The question here is which of 13 crystals of four elements has a formation energy of −0.977 eV/atom, within 0.100 eV/atom. We calculate the formation energy one candidate at a time, with PBEsol in the unnamed code.

Earlier calculations give the mean nearest-neighbour distance of all candidates, collected in the following table.

```
candidate	structure	mean nearest-neighbour distance (Å)
Mg2Pb2As3P	R3m	2.60
InCdSbS	R3m	2.61
BaZr2PbO6	Pmm2	2.18
Al5NiCu2Ag2	Cm	2.46
Mg2CdFeO4	P4/mmm	2.11
Mg4SiGeO8	I-4	1.78
AlIn4Sb2P3	Cm	2.54
CoNi3Cu2Sn6	P-3m1	2.54
KLaZr2Se6	P4/mmm	2.78
Zr3Al2MoN2	P3m1	2.36
ZrTiMoN3	I4mm	2.11
Zr2HfTiO8	I-4	1.97
TaAlPb2O6	Pmm2	2.07
```

For crystals of four elements, earlier calculations suggest that mean nearest-neighbour distance and formation energy tend to rise together. The choice of the next candidate follows this trend.

First up is AlIn4Sb2P3. The calculation gives a formation energy of −0.164 eV/atom. We need to come down, so we try Zr3Al2MoN2, whose mean nearest-neighbour distance of 2.36 Å is smaller. The calculation gives −0.967 eV/atom. Since the value is within the tolerance, this is the crystal the search was meant to find.